Picking one of the films with (110) faces that contain silicon by its surface energy

The target was a surface energy of 2.47 J/m², within 0.08 J/m², and the candidates were 16 films with (110) faces that contain silicon. I calculated them one at a time with PBEsol in GPAW 26.7.0.

Values of mean nearest-neighbour distance for all candidates were available from earlier calculations, as follows:

| candidate | crystal structure | film | mean nearest-neighbour distance (Å) |
|---|---|---|---|
| HfTiSi4(110) | F222 | 6.3 Å | 2.49 |
| Si3C(110) | Imm2 | 9.7 Å | 1.88 |
| SiS2(110) | I-42d | 7.6 Å | 2.07 |
| CoPtSiGe(110) | P4mm | 9.3 Å | 2.36 |
| SiGeO4(110) | C222_1 | 5.0 Å | 1.67 |
| ZnSiAs2(110) | I-42d | 7.9 Å | 2.36 |
| WMoSi4(110) | P4/mmm | 6.8 Å | 2.54 |
| NbFeCoSi(110) | F-43m | 6.2 Å | 2.43 |
| TiSiGe(110) | F222 | 8.4 Å | 2.53 |
| FeCo2Si(110) | Heusler | 7.8 Å | 2.36 |
| CoNiSi4(110) | I4_1/amd | 7.6 Å | 2.30 |
| TiMoSi4(110) | F222 | 8.1 Å | 2.48 |
| WSi2(110) | I4/mmm | 9.1 Å | 2.52 |
| Si5Pb(110) | C2/m | 11.6 Å | 2.39 |
| RuSi(110) | CsCl type | 4.1 Å | 2.46 |
| Fe3Si(110) | Fm-3m | 7.9 Å | 2.39 |

For films with (110) faces that contain silicon, a larger mean nearest-neighbour distance had mostly gone with a higher surface energy in earlier results. I chose candidates with that in mind.

The first candidate was Si3C(110), and its surface energy came out as 1.53 J/m². Too low, so I moved to a larger mean nearest-neighbour distance and tried CoNiSi4(110), whose mean nearest-neighbour distance is 2.30 Å. The result was 1.78 J/m². The result fell short, so the next pick was TiSiGe(110), which has a larger mean nearest-neighbour distance (2.53 Å). That gave 2.14 J/m². Since the value was too low, I went for WMoSi4(110), with a larger mean nearest-neighbour distance of 2.54 Å. It came out at 2.47 J/m². Since that was close enough to 2.47 J/m², this crystal was the one sought.